Search over pressure for a target density in Pt (fcc)

This search looks for the pressure that brings the density of Pt (fcc) to 21.859 g/cm³ within 0.050 g/cm³. All runs use r2SCAN in VASP 6.6.1. Runs are possible at 0, 5, 10 and 15 GPa only, so the answer has to be one of these settings.

At 5 GPa, the first run yields 21.497 g/cm³. It is known that pressure raises the density. With the current value too low, this points to 15 GPa, and the result there is 22.168 g/cm³. A straight line through the last two runs reaches the target at about 10.4 GPa. The nearest available setting is 10 GPa, which gives 21.843 g/cm³. That result lies close enough to 21.859 g/cm³, so no further run is needed.